This search addresses the pressure at which PbAs2S4 (Pnma) attains an effective hole mass of 0.736 mₑ (tolerance 0.010 mₑ), using VASP at the PBE level. The search was confined to the discrete settings 0, 1.5, 3 and 6 GPa.

The search is started at 0 GPa, where 0.853 mₑ is obtained. The value from the first run at an extreme setting was found to be too high, which left settings on one side only. 3 GPa was taken next and gave 0.665 mₑ. From a straight line through the two most recent results, the target is expected at about 1.9 GPa. At 1.5 GPa, the nearest available setting, 0.738 mₑ is obtained. The result falls within the tolerance, and the search was terminated at this point.